This section finds the biaxial strain in the (110) plane giving HfWO4 (P4/mmm) a mean nearest-neighbour distance of 2.163 Å, within 0.002 Å, using RPBE calculations in VASP 6.6.1. Calculations are available only at 0, +1, +2 and +3 %.

The search starts at +3 %, which gives 2.195 Å. +1 % is chosen next. The value so far is too high, and stretching a crystal usually moves its atoms apart. The run with +1 % gives 2.173 Å. A linear estimate based on the last two runs gives +0.1 %. The closest available setting is 0 %. It yields 2.163 Å. This is within the tolerance, and the search ends.